A target longitudinal speed of sound among crystals of space group C2/m

Suppose we want a crystal with a longitudinal speed of sound of 7.0 km/s, give or take 0.2 km/s, among 12 crystals of space group C2/m. We calculate the longitudinal speed of sound of the candidates one by one with SevenNet-l3i5+D3(BJ), using SevenNet.

Before starting, it helps to look at the mean nearest-neighbour distance of the candidates, which earlier calculations have already provided.

```json
[
  {"candidate": "YSc4N5", "mean nearest-neighbour distance (Å)": 2.22},
  {"candidate": "YSc2In2N5", "mean nearest-neighbour distance (Å)": 2.27},
  {"candidate": "Sc4InN5", "mean nearest-neighbour distance (Å)": 2.23},
  {"candidate": "Na2HfZnO4", "mean nearest-neighbour distance (Å)": 2.17},
  {"candidate": "Al4GeO8", "mean nearest-neighbour distance (Å)": 1.80},
  {"candidate": "Na3Ag2Cl5", "mean nearest-neighbour distance (Å)": 2.77},
  {"candidate": "Li2YBiS4", "mean nearest-neighbour distance (Å)": 2.68},
  {"candidate": "YSc2In3N6", "mean nearest-neighbour distance (Å)": 2.28},
  {"candidate": "Sc4AlN5", "mean nearest-neighbour distance (Å)": 2.16},
  {"candidate": "ScAlCu2O4", "mean nearest-neighbour distance (Å)": 1.88},
  {"candidate": "Hg3Sb2S2Cl8", "mean nearest-neighbour distance (Å)": 2.52},
  {"candidate": "Cd3Bi2S2Cl8", "mean nearest-neighbour distance (Å)": 2.62}
]
```

Earlier results for crystals of space group C2/m show that those with a larger mean nearest-neighbour distance mostly have a lower longitudinal speed of sound. We used this to guide our choice of candidates.

1. First we calculate Sc4AlN5, which gives 9.6 km/s.
2. Since we are above the target, we look for a larger mean nearest-neighbour distance. For Hg3Sb2S2Cl8 it is 2.52 Å, and the result is 2.8 km/s.
3. A linear estimate from the last two results points to a mean nearest-neighbour distance of roughly 2.30 Å. Among the crystals not yet calculated, YSc2In3N6 is nearest at 2.28 Å, and we obtain 6.7 km/s.
4. Drawing a straight line through the last two results, we expect the target near a mean nearest-neighbour distance of 2.26 Å. The closest remaining candidate is YSc2In2N5 (2.27 Å), which yields 7.0 km/s.

This crystal is therefore the one we set out to find, with 7.0 km/s as the target, and no further candidates needed checking.